This search concerns 14 crystals of two elements, of which one with a density within 0.30 g/cm³ of 2.25 g/cm³ is to be found. Each candidate is evaluated separately in the chgnet package with CHGNet 0.3.0. The table below lists the candidates together with their mean atomic mass, which is available beforehand.

```
candidate    structure  mean atomic mass (u)
Rh3Te4            C2/m                117.02
AlW               Cmmm                105.41
PbSe         rock salt                143.09
Sc2O3             R-3c                 27.58
ZnSe       zinc blende                 72.18
LiAu         CsCl type                101.95
LaPd3       Cu3Au type                114.54
Ni2Cu5            C2/m                 62.16
VN           NiAs type                 32.47
MgSi2             R-3m                 26.82
CO2                 C2                 14.67
Si3Sn              R3m                 50.74
InF3              R-3c                 42.95
NaCl         rock salt                 29.22
```

For crystals of two elements, earlier results indicate that the density is mostly higher where the mean atomic mass is higher. The candidates are chosen on this basis.

Starting with LiAu, a value of 10.99 g/cm³ was obtained. Since the value was above the target, MgSi2 was tried next, with a lower mean atomic mass of 26.82 u. The result was 2.28 g/cm³. This crystal reproduces 2.25 g/cm³ within the tolerance and is therefore the one that was looked for.